## Picking a crystal with a set substitution energy from antimony-doped crystals that contain silicon

This brief searches 11 antimony-doped crystals that contain silicon for one whose substitution energy is 7.0 eV, to within 0.3 eV. Each candidate is calculated in turn with r2SCAN+rVV10, using the unnamed code.

For each candidate, the distance to the site's neighbours is already available from earlier calculations.

| candidate | crystal structure | defect | mean distance to neighbours (Å) |
|---|---|---|---|
| MnCo2Si | Heusler | Sb-doped, cell of 32 atoms | 2.507 |
| CdAg2SiS4 | Pmn2_1 | Sb-doped, cell of 32 atoms | 2.487 |
| Si2Ge3Sn | Cm | Sb-doped, cell of 36 atoms | 2.608 |
| HfNi2Si2 | I4/mmm | Sb-doped, cell of 25 atoms | 2.446 |
| SiBi4Te7 | P-3m1 | Sb-doped, cell of 48 atoms | 3.130 |
| CoSi | P2_13 | Sb-doped, cell of 32 atoms | 2.651 |
| ZnSiN2 | Pna2_1 | Sb-doped, cell of 32 atoms | 2.051 |
| Mg2SiO4 | P-3m1 | Sb-doped, cell of 42 atoms | 1.989 |
| Si9Sn | R3m | Sb-doped, cell of 40 atoms | 2.555 |
| ZrSiO4 | I4_1/amd | Sb-doped, cell of 36 atoms | 1.915 |
| SiGe7 | Pmn2_1 | Sb-doped, cell of 32 atoms | 2.631 |

Among antimony-doped crystals that contain silicon, a larger distance to the site's neighbours mostly goes with a lower substitution energy, according to earlier results. The search uses this to choose the next candidate. We start with Sb-doped SiBi4Te7, which gives 0.3 eV. To bring the value up, the search moves to a smaller distance to the site's neighbours. With 2.446 Å, Sb-doped HfNi2Si2 is chosen, and it gives 2.0 eV. The result lies below the target. The next candidate therefore has a smaller distance to the site's neighbours: Sb-doped ZrSiO4, at 1.915 Å, which gives 8.5 eV. Next comes Sb-doped ZnSiN2, whose distance to the site's neighbours of 2.051 Å is closest to the linear estimate of 2.038 Å. Its result is 6.6 eV. A linear estimate from the last two results places the target near a distance to the site's neighbours of 2.022 Å. The closest remaining candidate is Sb-doped Mg2SiO4 (1.989 Å), which yields 7.1 eV. This crystal meets the target within the tolerance, which ends the search after five runs.